# Search over strain along [0001] under uniaxial stress for a target density of In3Ag7 (P3m1)

For In3Ag7 (P3m1), the strain along [0001] under uniaxial stress is varied until the density comes to 9.355 g/cm³ within 0.005 g/cm³. Method: PET-MAD-S 1.6, program: UPET 0.3.1. Runs are possible only at the following settings: -1.6, -0.8, 0, +0.8 and +1.6 %.

The first run is made at 0 %. Result: 9.331 g/cm³. Result so far: too low. It is known that stretching a crystal usually lowers its density. Accordingly, -1.6 % was run next and gave 9.375 g/cm³.

A straight line through the last two runs reaches the target at about -0.87 %. The nearest available setting, -0.8 %, gives 9.355 g/cm³. The value is within the tolerance, and the search was stopped here, after three runs.